A numerical search through crystals of space group Fm-3m for a wanted longitudinal speed of sound

I want to find, among 9 crystals of space group Fm-3m, one with a longitudinal speed of sound of 2.5 km/s, within 0.1 km/s. I compute the candidates one after another with PBEsol in the unnamed plane-wave code.

For each candidate the mean nearest-neighbour distance is available from earlier calculations and is listed here.

| candidate | mean nearest-neighbour distance (Å) |
|---|---|
| Sr2LiReO6 | 2.066 |
| K2SeBr6 | 2.807 |
| BaSrTi2O6 | 2.129 |
| Sr2HfSiO6 | 2.015 |
| Na6MnCl8 | 2.665 |
| Ba2AlOsO6 | 2.120 |
| Ni7Cu | 2.456 |
| Ba2InOsO6 | 2.166 |
| Ba2GaOsO6 | 2.146 |

Among crystals of space group Fm-3m, a larger mean nearest-neighbour distance has mostly gone with a lower longitudinal speed of sound in earlier results. I let this guide my choice.

1. For the first candidate, Ba2InOsO6, the result is 5.7 km/s.
2. Since the result exceeds the target, I choose K2SeBr6, with a larger mean nearest-neighbour distance of 2.807 Å. It yields 2.6 km/s.

With this crystal the target is met, and I end the search after two runs.